At which pressure does the Fermi velocity of Os (hcp) reach 7.789 ×10⁵ m/s, within 0.006 ×10⁵ m/s? Calculations with PBEsol in FLEUR are used to find it. Geometries were taken from a prior relaxation with PBE. Only the settings 0, 2, 4 and 6 GPa are available for runs.

Starting at 0 GPa gives 7.744 ×10⁵ m/s. Too low at the extreme setting, so the next run moves inward. At 4 GPa the result is 7.832 ×10⁵ m/s. A linear estimate from the last two runs puts the target near 2.0 GPa. The next run is at 2 GPa, the closest setting available, and gives 7.788 ×10⁵ m/s. This is within the tolerance, and the search ends after three runs.